We ask at which biaxial strain in the (0001) plane the band gap of AlInO3 (R3c) reaches 2.14 eV, within 0.02 eV, and answer with PBE calculations in Quantum ESPRESSO 7.5. Runs are available at -2, -1, 0, +1 and +2 % and at no other setting.

The search begins at 0 %, which gives 2.34 eV.

This is too high, and one run does not show which way to go, so we try -1 % next. It gives 2.43 eV.

From the last two runs, a linear estimate puts the target at about +2.2 %. The run at +2 %, the nearest available setting, returns 2.13 eV.

This is within the tolerance, so the search ends.